Finding a crystal with a given minimum optical phonon frequency among crystals of space group Amm2

Here the question is which of 11 crystals of space group Amm2 reaches a minimum optical phonon frequency of 37.5 cm⁻¹, give or take 6.0 cm⁻¹. The minimum optical phonon frequency is computed for one candidate at a time, with PET-MAD-S 1.6 in UPET.

From earlier calculations we already know the bulk modulus of every candidate, as the following table shows.

```
candidate   bulk modulus (GPa)
Ta2VCN2                 297.91
BaLaAuSi3                68.04
TiTaAl4                 115.60
In3TlAs3P                55.84
AlIn3Sb2P2               54.66
AlB3P2N2                163.97
TaWMoAs3                178.96
MgHg3S4                  55.15
Nb3V2CN4                266.05
V2W5N7                  331.55
Al4As3P                  70.31
```

Among crystals of space group Amm2, a higher bulk modulus has mostly gone with a higher minimum optical phonon frequency in earlier results. This guides which candidate to try next.

We start with TiTaAl4, which gives 167.2 cm⁻¹. This is too high, so we move to a crystal with a lower bulk modulus: AlIn3Sb2P2, with 54.66 GPa. It gives 40.5 cm⁻¹. This matches the target of 37.5 cm⁻¹ within the tolerance, so this crystal is the one we were looking for, found after two runs.